**Adjusting the biaxial strain in the (0001) plane to set the Fermi velocity of HfMoN2 (P-6m2)**

The aim was to find the biaxial strain in the (0001) plane that brings the Fermi velocity of HfMoN2 (P-6m2) to 2.564 ×10⁵ m/s, within a tolerance of 0.030 ×10⁵ m/s, on the basis of PBE calculations carried out in GPAW. Runs can be carried out only at -2, -1, 0, +1 and +2 %, with no intermediate settings.

Starting at 0 %, we obtain 2.710 ×10⁵ m/s.

As the value exceeds the target and one run alone gives no indication of direction, we tried -1 % next and obtained 2.563 ×10⁵ m/s.

Since this is within the tolerance, the search is complete after two runs.